The aim is to identify, among 10 crystals of space group I-4m2, a crystal whose transverse speed of sound is 2.466 km/s to within 0.080 km/s. Candidates are calculated one after another with MACE-MPA-0 using MACE 0.3.16. Values of mean nearest-neighbour distance from earlier calculations are available for all candidates and are shown here.

<table>
<tr><th>candidate</th><th>mean nearest-neighbour distance (Å)</th></tr>
<tr><td>HfNbGe2O8</td><td>1.83</td></tr>
<tr><td>TaNbB2O8</td><td>1.58</td></tr>
<tr><td>AlB2PN2</td><td>1.75</td></tr>
<tr><td>Al3Ga4As6P</td><td>2.46</td></tr>
<tr><td>Mg2MnS3</td><td>2.45</td></tr>
<tr><td>In5Sb2As3</td><td>2.74</td></tr>
<tr><td>TaNbGa2O8</td><td>1.86</td></tr>
<tr><td>ZrHfTiSiO8</td><td>1.80</td></tr>
<tr><td>TaNbAl2O8</td><td>1.80</td></tr>
<tr><td>HfGe2SnO8</td><td>1.83</td></tr>
</table>

In earlier results for crystals of space group I-4m2, the transverse speed of sound was mostly lower when the mean nearest-neighbour distance was larger. This tendency is used to select among the candidates.

The first candidate is TaNbAl2O8, with a transverse speed of sound of 3.370 km/s.

To bring the result down, a crystal with a larger mean nearest-neighbour distance is chosen, namely TaNbGa2O8 at 1.86 Å, and it yields 3.333 km/s.

The value is above the target. Next comes a crystal with a larger mean nearest-neighbour distance: Mg2MnS3, at 2.45 Å. Its result is 2.506 km/s.

The result is close enough to 2.466 km/s, so this is the crystal that was looked for. The search took three runs.